**The density we want: a search through crystals of space group P-1**

The question is which of 14 crystals of space group P-1 has a density of 15.22 g/cm³, within 0.30 g/cm³. I calculate the density with PBEsol in the unnamed plane-wave code, one candidate at a time.

I start from the known mean atomic mass of the candidates, listed here.

```
candidate   mean atomic mass (u)
TaVS5                      56.03
SrCaMg2O8                  25.36
AlGa3As2P2                 55.99
NiP2O6                     24.07
Na2LiNi3O6                 27.08
HfTi2VO8                   37.76
CrCoPt2O4                  70.64
TaVSe5                     89.54
TaVO5                      44.56
MgSn3O4                    55.55
Li4SeSO8                   19.06
Cr2WMoSi8                  50.71
ZrTa8Nb                   163.17
CaZrC4                     29.89
```

Earlier results for crystals of space group P-1 show that those with a higher mean atomic mass mostly have a higher density, and I use that to guide the choice.

I start with CaZrC4, which gives 3.92 g/cm³. That is too low, so I take a crystal with a higher mean atomic mass next: ZrTa8Nb, whose mean atomic mass is 163.17 u. It gives 15.03 g/cm³. It falls within the tolerance, so this crystal is the one, found after two runs.